From a set of 10 crystals of space group P4/mmm, a crystal with a longitudinal speed of sound of 5.76 km/s, within 0.08 km/s, is to be found. For this, PET-OMat-S calculations in UPET 0.3.1 are carried out on one candidate after another. For all candidates, the mean atomic mass is available beforehand, as listed below.

```
candidate  mean atomic mass (u)
PdIr                        149
Al5CuWMo                     60
Cr5AlSi4                     40
MnGa2Ir                      97
MnAlRu6                      86
MnFe3Co2                     57
MnAl2                        36
TiNbAl6                      38
Al2CuRu                      55
Al2RhMo                      63
```

Among crystals of space group P4/mmm, earlier results indicate that a higher mean atomic mass mostly goes with a lower longitudinal speed of sound. The search uses this as a guide. The first calculation concerns Al2CuRu. Its longitudinal speed of sound comes out at 6.31 km/s. Because the result lies above the target, the choice falls on a crystal with a higher mean atomic mass, namely MnAlRu6 (86 u). The calculated value is 5.81 km/s. With this result inside the tolerance, the search identifies this crystal as the one sought.